This search determined the biaxial strain in the (001) plane at which the mean nearest-neighbour distance of NiAs2 (Pnnm) equalled 2.3696 Å within 0.0020 Å, using PBEsol in VASP. Only the settings 0, +0.8, +1.6 and +2.4 % were open to calculation.

Starting at 0 %, the calculation returned 2.3291 Å. +0.8 % was tried next and gave 2.3423 Å. It had been chosen because the value was too low and because stretching a crystal usually moves its atoms apart. From the last two runs, a linear estimate placed the target at roughly +2.45 %. The nearest setting available was +2.4 %, which gave 2.3695 Å. This met the tolerance, and the search stopped after three runs.